**The strain along [0001] under uniaxial stress at which SiC (R3m) reaches a target band gap**

At which strain along [0001] under uniaxial stress does the band gap of SiC (R3m) come to 1.673 eV? We accept results within 0.010 eV. The calculations use PBEsol in VASP. The runs are limited to 0, +1.5, +3 and +4.5 %.

We start at 0 %. The result is 1.735 eV. The search started at one end of the range, and the result was too high. That leaves only the settings on one side. I chose +1.5 % for the next run. The result was 1.677 eV. This is within the tolerance of the target, so the search ends.